**Tuning the volume per atom of Si3Sn (Fmm2) by biaxial strain in the (010) plane**

For Si3Sn (Fmm2), the volume per atom should reach 24.91 Å³, give or take 0.04 Å³. The setting varied is the biaxial strain in the (010) plane, and each run uses PBEsol in GPAW. Runs are available only at the following settings: -1.5, -0.75, 0, +0.75 and +1.5 %.

The search starts at 0 %, which gives 24.55 Å³. So far the result is too low. It is known that stretching a crystal usually gives it more volume, which points the search toward +0.75 %. That run gives 24.75 Å³.

A straight line through the last two runs reaches the target at about +1.35 %. The nearest available setting is +1.5 %, which gives 24.94 Å³. The result lies within the tolerance, and the search is finished.